### Selection of a crystal of prescribed volume per atom from crystals that contain boron

Which of 15 crystals that contain boron has a volume per atom of 13.8 Å³ (tolerance 0.8 Å³)? Candidates are evaluated sequentially with PBE in VASP 6.6.1.

The mean atomic mass of each candidate is known beforehand and listed below.

| candidate | structure | mean atomic mass (u) |
|---|---|---|
| InB5 | P6/mmm | 28 |
| SiB4C | P6/mmm | 14 |
| SrTlB6 | P4/mmm | 45 |
| Ba3B2 | Pm-3m | 87 |
| B6N | P-1 | 11 |
| ZrB2 | fluorite | 38 |
| PtB | P4/mmm | 103 |
| Si7B | P-4m2 | 26 |
| Ti2BN | P6/mmm | 30 |
| B5P | C2/m | 14 |
| NaBI2 | P-3m1 | 72 |
| Si4BN3 | P-43m | 21 |
| B3As | Cu3Au type | 27 |
| Si3B | Fm-3m | 24 |
| BaB | rock salt | 74 |

Among crystals that contain boron, previous calculations indicate that those with a higher mean atomic mass mostly have a larger volume per atom, which is used to select the next candidate.

Initial candidate: InB5, with 11.0 Å³. The last value lies below the target. Moving to a higher mean atomic mass, ZrB2 (38 u) is calculated, and 13.7 Å³ is obtained. This crystal is therefore identified as the one sought, and no further candidates are examined.